Selection by formation energy within a set of crystals that contain hafnium

The goal is to find, among 10 crystals that contain hafnium, a crystal with a formation energy of -0.954 eV/atom. A deviation of 0.010 eV/atom is accepted. The formation energy of each candidate is computed separately with PET-OMAD-S in UPET. The table below gives the volume per atom of each candidate, taken from earlier calculations.

| candidate | volume per atom (Å³) |
|---|---|
| MgHfBi2 (R-3m) | 26.568 |
| Hf3TiC4 (Pm-3m) | 11.744 |
| HfSnS4 (I2_12_12_1) | 23.969 |
| Hf2TaC3 (I4/mmm) | 11.733 |
| HfSiSe4 (Cmmm) | 22.814 |
| Zr3Hf2N5 (R-3m) | 11.620 |
| Hf3Pt4 (I4/mmm) | 17.609 |
| HfTi2TaSi4 (Pm) | 15.128 |
| Hf2TiSi6 (C222) | 15.189 |
| MgHfAs2 (R-3m) | 20.116 |

Among crystals that contain hafnium, a larger volume per atom mostly goes with a higher formation energy. The search uses this rule to choose the next candidate.

First, HfSiSe4 is calculated. The result is -0.630 eV/atom. The result exceeds the target. So we choose MgHfAs2, whose volume per atom is smaller at 20.116 Å³. Its result is -0.796 eV/atom. From a linear estimate through the last two points, the target lies at a volume per atom of about 17.548 Å³. Hf3Pt4, at 17.609 Å³, comes closest and returns -0.951 eV/atom. The tolerance is met by this crystal. The search took three runs in total.